At which share of O replaced by N does the gap between filled and empty levels of SnSiO4 (Cmmm) reach 3.0 eV, within 0.1 eV? Calculations with r2SCAN in VASP 6.6.1 can answer this. Runs were possible at a fixed set of settings only. These were 0, 3.12, 6.25 and 12.5 %.

We start at 12.5 %. The result is 1.9 eV. With 6.25 %, the value is 2.1 eV. This setting comes next because the first run, at one end of the range, gave a value that was too low. Only one side was left to try. The value moved toward the target but stopped short. The next run, at 0 %, gives 3.0 eV. This is close enough to the target of 3.0 eV. The search stops after three runs.